Which strain along [0001] under uniaxial stress gives AlGa3P4 (P3m1) an electronic permittivity of 9.936, within 0.008? This is found by calculation, with PBEsol in VASP. The available settings are -1, 0, +1 and +2 %, and no others.

The first run, at 0 %, gives 9.912. Too low. The direction is not yet known, so a second run is made at +2 %. It gives 10.003.

The target lies between the results at 0 % and +2 %, so the next run is at +1 %. It gives 9.950. Closest result: +1 %, at 9.950. It is still outside the tolerance. The target of 9.936 falls between the results for the neighbouring settings 0 % and +1 %, and a straight line between them reaches it at about +0.6 %. No setting fits.